Tuning the minimum direct gap of KCl (CsCl type) by thickness of a film with (110) faces

Runs with PBE0@PBE in GPAW 26.7.0 are used to find the thickness of a film with (110) faces at which KCl (CsCl type) reaches a minimum direct gap of 6.272 eV. A deviation of up to 0.006 eV is accepted. The crystal structures were relaxed beforehand with r2SCAN. We can run at 7.9, 10.6, 13.2 and 15.9 Å. No other settings are possible.

First run: at 7.9 Å, the value is 6.161 eV. The first run at an extreme setting gave a value that was too low. This leaves settings on one side only. We therefore try 10.6 Å. The result is 6.246 eV. That step helped, but not enough. We go on to 13.2 Å. There the value is 6.270 eV. The result lies within the tolerance. No further runs are needed.